For Al2InN3 (P3m1), the question is which strain along [1-100] under uniaxial stress yields a minimum direct gap of 1.59 eV within 0.01 eV. Calculations with HSE06@PBE, carried out in GPAW, provide the answer. The crystal structures entering these calculations had been relaxed with PBEsol in a prior step. Calculations are available only at the following settings: -3, -2, -1 and 0 %.

A first calculation at 0 % gives a value of 1.66 eV. Starting from an end setting, the search obtained a value above the target, so only settings on the opposite side remain under consideration. Of these, −2 % is taken next and gives 1.53 eV. Fitting a straight line to the last two results gives an estimate of about −1.1 %. The nearest available choice is −1 %, where the calculation returns 1.59 eV. The value falls within the tolerance, and the search stops here, having used three runs.

The table below lists every run described above, in the order in which it was carried out.

| strain (%) | minimum direct gap (eV) |
|---|---|
| 0 | 1.66 |
| −2 | 1.53 |
| −1 | 1.59 |